The task is to find the pressure at which Cs3YBr6 (Fm-3m) has a density of 4.482 g/cm³, within 0.050 g/cm³. For this, calculations are made with PBEsol in Quantum ESPRESSO. The choice of settings is limited, since a run can be set up only at 0, 1.5, 3 and 6 GPa.

A value of 3.576 g/cm³ is found in the first run, which is made at 0 GPa. A value that is too low has been obtained. As pressure raises the density, the next run is made at 1.5 GPa. This run yields 3.901 g/cm³. A linear estimate from the last two runs puts the target at about 4.2 GPa. Since the nearest setting that can be used is 3 GPa, the next run is made there. It gives 4.142 g/cm³. By a linear estimate through the last two points, about 5.1 GPa would be needed. The run is therefore made at 6 GPa, the nearest available setting, and gives 4.512 g/cm³. The result is close enough to the target, 4.482 g/cm³, and no further runs are needed. In total, four runs were made.